Which of 8 crystals of two elements has a minimum direct gap of 2.60 eV, within 0.07 eV? Calculations with PBE in Elk 10.4.9 are run for one candidate at a time. Before these calculations, all structures had been relaxed with rVV10.

The mean atomic mass of each candidate needs no new calculation. It is given in the table below.

```
candidate,mean atomic mass (u)
MoTe2 (R3m),117.0
AlN (P6_3/mmc),20.5
GaN (P-6m2),41.9
MoSe2 (P6_3/mmc),84.6
BN (P6_3/mmc),12.4
GaN (P6_3/mmc),41.9
WTe2 (R3m),146.3
MoTe2 (P6_3/mmc),117.0
```

For crystals of two elements, the minimum direct gap has mostly decreased as the mean atomic mass increased in earlier results. The choice of the next candidate follows this pattern. The calculation begins with WTe2 and yields 0.98 eV. Since the result is too low, a candidate with a lower mean atomic mass is chosen. GaN (P-6m2) has a mean atomic mass of 41.9 u and gives 1.51 eV. Too low a value calls for a lower mean atomic mass. The candidate BN, with 12.4 u, is calculated next and gives 3.59 eV. The last two results define a straight line that meets the target at a mean atomic mass near 26.4 u. The candidate AlN, with 20.5 u, comes closest. The calculation gives 2.62 eV. This is the crystal that was looked for. No further candidate needs to be examined.